Using PBE in SIESTA 5.4.2, we look for the biaxial strain in the (100) plane that brings the mean nearest-neighbour distance of Hf2TiCrN4 (P2/m) to 2.16 Å, with a tolerance of 0.01 Å. The available settings are limited to -1.5, 0, +1.5 and +3 %.

At +1.5 %, the first calculation yields 2.19 Å. Our current value is too high, and stretching a crystal usually moves its atoms apart. The search therefore moves to 0 %, which gives 2.18 Å.

The last step went the right way but not far enough, so we go on to -1.5 %. It gives 2.16 Å. This lies within the tolerance around the target of 2.16 Å, and the search stops after three runs.